Which strain along [001] under uniaxial stress brings the transverse strain of In3AsP2 (Cc) to -0.158 %, within 0.030 %? Calculations with GFN1-xTB, carried out in tblite, settle this. The settings open to calculation are -1, -0.5, +0.5 and +1 %.

We begin at -0.5 %. The result is 0.171 %. The current value is too high. Since a crystal that is stretched in one direction usually shrinks across it, the setting should move accordingly. The next run uses +1 %. Its value is -0.341 %. A straight line through the last two runs reaches the target at about +0.46 %. The nearest available setting is +0.5 %, and it gives -0.169 %. With -0.169 %, the run at +0.5 % satisfies the target of -0.158 %.

The following table gathers the runs just described. Their order is the order of execution.

| strain (%) | transverse strain (%) |
|---|---|
| -0.5 | 0.171 |
| 1 | -0.341 |
| 0.5 | -0.169 |